This section determines which biaxial strain in the (001) plane brings the density of TiWN (Cm) to 11.76 g/cm³ within 0.01 g/cm³, using PBEsol in VASP 6.6.1. Calculations are available only at -2.25, -1.5, -0.75 and 0 %.

A first calculation at 0 % yields 11.47 g/cm³. It is known that stretching a crystal usually lowers its density. Given a result that is too low, the search continued with −1.5 %, which gave 11.66 g/cm³.

A linear estimate from the last two runs places the target near −2.29 %. The closest setting that can be used is −2.25 %, and it yields 11.76 g/cm³. This satisfies the tolerance around the target 11.76 g/cm³, and the search concludes after three runs.